Required biaxial strain in the (0001) plane for a given Fermi velocity of ZrTe2 (CdI2 type)

For ZrTe2 (CdI2 type) I looked for the biaxial strain in the (0001) plane that gives a Fermi velocity of 5.205 ×10⁵ m/s, accepting a deviation of up to 0.020 ×10⁵ m/s. The calculations were done with PBE+D3(BJ) in VASP 6.6.1. I can run the calculation at -0.5, 0, +0.5 and +1 % and at no other setting.

My first setting was 0 %, which gives 5.332 ×10⁵ m/s. The value is above the target. With only one point I cannot tell which way to move, so I ran a second calculation at −0.5 %, which gives 5.449 ×10⁵ m/s. A straight line through the last two runs reaches the target at about +0.54 %. The nearest available setting is +0.5 %, which gives 5.202 ×10⁵ m/s. That is within tolerance, so I stopped there.